Searching crystals that contain aluminium for a target formation energy

Which of 10 crystals that contain aluminium has a formation energy of -1.227 eV/atom, to within 0.100 eV/atom? The formation energy is calculated for one candidate at a time, with SevenNet-0 in SevenNet. The following table gives the volume per atom for each candidate, as found in earlier calculations.

| candidate | structure | volume per atom (Å³) |
|---|---|---|
| Al6CoPt3 | P3m1 | 15.67 |
| NaAlTe2 | P3m1 | 35.49 |
| YAl4N5 | R-3m | 9.75 |
| Y3AlO6 | Cmc2_1 | 13.41 |
| Al4AgRhRu2 | R-3m | 14.05 |
| AlAuO2 | P6_3/mmc | 11.52 |
| Al2TeC | R3m | 19.28 |
| La2YAlO6 | R-3 | 13.42 |
| AlGaInAs3 | P3m1 | 25.57 |
| NaAlO2 | R-3m | 9.74 |

In earlier results for crystals that contain aluminium, crystals with a larger volume per atom have usually had a higher formation energy. The search makes use of this trend.

The search begins with NaAlO2, for which the result is -2.575 eV/atom. The value lies below the target, and the next choice is therefore Al6CoPt3, with a larger volume per atom of 15.67 Å³. Its result is -0.875 eV/atom. A straight line through the last two results puts the target at a volume per atom of about 14.44 Å³. Of the remaining candidates, Al4AgRhRu2 comes nearest (14.05 Å³), and it gives -0.639 eV/atom. Contrary to the rule of thumb, Al4AgRhRu2 takes us further from the target. Clearly the volume per atom does not decide everything, but we carry on. Since the value is too high, we try YAl4N5, whose volume per atom is smaller at 9.75 Å³. The result is -1.160 eV/atom. That is within the tolerance, so the search ends here after four runs.